Selecting among crystals with the rock-salt structure by their minimum direct gap

Our target is a minimum direct gap of 9.348 eV, within 0.200 eV, among 12 crystals with the rock-salt structure. Candidates are calculated one at a time with PBEsol in FLEUR MaX-R8.1. The geometries used throughout were relaxed beforehand with r2SCAN, a different method from the one used for the properties. For guidance we list the known mean atomic mass of each candidate:

\begin{tabular}{lr}
\hline
candidate & mean atomic mass (u) \\
\hline
NaF & 21.0 \\
AgCl & 71.7 \\
SrS & 59.8 \\
BaSe & 108.2 \\
NaI & 74.9 \\
NaH & 12.0 \\
LiF & 13.0 \\
SrO & 51.8 \\
AgBr & 93.9 \\
KI & 83.0 \\
RbI & 106.2 \\
SrSe & 83.3 \\
\hline
\end{tabular}

Earlier results for crystals with the rock-salt structure show that those with a higher mean atomic mass mostly have a smaller minimum direct gap, and we use this to guide the choice among them.

The first candidate is RbI, with a minimum direct gap of 3.708 eV. To bring the result up, we pick a crystal with a lower mean atomic mass, namely LiF (13.0 u), and obtain 9.225 eV. This is close enough to 9.348 eV to satisfy the tolerance, and we take this crystal as the result.